Finding among crystals of space group P4/mmm a crystal with a given maximum zone-centre phonon frequency without LO shift

This search looks among 13 crystals of space group P4/mmm for one whose maximum zone-centre phonon frequency without LO shift equals 292 cm⁻¹, within 30 cm⁻¹. Candidates are calculated one after the other with PBE in VASP. For each candidate, the volume per atom is already known from previous calculations and is listed below.

```
candidate   volume per atom (Å³)
HfTa                        20.3
TaWSi2                      16.5
Ga2Ir                       17.9
SrLi4S2Br2                  23.9
ZrGeO4                      10.5
TaNbAg2O6                   12.7
Al5Co                       14.8
MgPb                        26.4
WMoO6                       14.0
TaNbRu2                     16.1
Sr2TiSnO6                   13.1
Ca6AsPCl6                   27.1
CoRuSi2                     11.7
```

In earlier results for crystals of space group P4/mmm, the maximum zone-centre phonon frequency without LO shift mostly falls as the volume per atom rises, so that a larger volume per atom goes with a lower maximum zone-centre phonon frequency without LO shift. The candidates are chosen accordingly.

The first crystal to be calculated is TaNbAg2O6, and the result is 867 cm⁻¹. Since the value is too high, a candidate with a larger volume per atom is chosen next. This is SrLi4S2Br2, whose volume per atom is 23.9 Å³, and its result is 456 cm⁻¹. Because the value is too high, the search turns to Ca6AsPCl6, which has a larger volume per atom (27.1 Å³). The calculation gives 279 cm⁻¹. This value matches 292 cm⁻¹ within the tolerance, so this crystal is the one that was looked for.